This experiment searches 16 sheets that contain zirconium for an ionisation energy of 6.48 eV, with a tolerance of 0.05 eV. The ionisation energy of each candidate is obtained separately with HSE06@PBE in GPAW. The crystal structures had been relaxed beforehand with r2SCAN+D3(BJ). Earlier calculations give the following values of band gap for the candidates.

| candidate | form | band gap (eV) |
|---|---|---|
| Zr3Se2S4 | 2 layers | 1.83 |
| ZrHf2Se5S | single layer | 1.50 |
| ZrSn2S6 | single layer | 1.94 |
| Zr2HfSe6 | single layer | 1.41 |
| ZrS3 | single layer | 2.18 |
| ZrHfSe3S | single layer | 1.39 |
| ZrPbBr6 | single layer | 4.03 |
| ZrHfSe4 | 2 layers | 1.29 |
| ZrHfSn2S8 | single layer | 2.25 |
| ZrHf4Se10 | 2 layers | 1.33 |
| ZrHf2Se2S4 | 2 layers | 1.72 |
| ZrHf3Se8 | single layer | 1.38 |
| Zr2Hf3S10 | single layer | 2.20 |
| ZrSn3S8 | 2 layers | 1.77 |
| ZrHf2Se6 | single layer | 1.40 |
| ZrHf3Se3S5 | single layer | 1.60 |

Among sheets that contain zirconium, earlier calculations indicate that a larger band gap usually goes with a higher ionisation energy, and the search is guided accordingly.

The search starts with ZrHf3Se8, which gives 6.00 eV. The result falls short of the target. The next candidate therefore has a larger band gap: ZrSn2S6 (1.94 eV), which gives 7.23 eV. A straight line through the last two results puts the target at a band gap of about 1.60 eV. Of the remaining candidates, ZrHf3Se3S5 (1.60 eV) comes nearest, and it gives 6.39 eV. Estimate (straight line through the last two results): band gap about 1.64 eV. Nearest remaining: ZrHf2Se2S4 (1.72 eV). Result: 6.46 eV. The result matches the target of 6.48 eV, so this crystal is the one looked for, found after four runs.